# Finding the biaxial strain in the (001) plane that gives Si2Ge (I-4m2) the wanted density

The task was to determine the biaxial strain in the (001) plane that brings the density of Si2Ge (I-4m2) to 3.447 g/cm³ within 0.004 g/cm³. I used SCAN in GPAW for this. As it stands, we can compute results at -1, -0.5, 0, +0.5 and +1 % and at no other settings.

I began at -0.5 %, which gave 3.438 g/cm³.

With the result too low, I relied on the fact that stretching a crystal usually lowers its density. That points towards -1 %, which gave 3.460 g/cm³. I was not able to find a setting that reaches the target. The results for -1 % and -0.5 %, which are adjacent among the available settings, bracket 3.447 g/cm³ without either being within the tolerance. The closest result is that of -0.5 %, 3.438 g/cm³. On a straight line between the two, the target would be reached at about -0.70 %.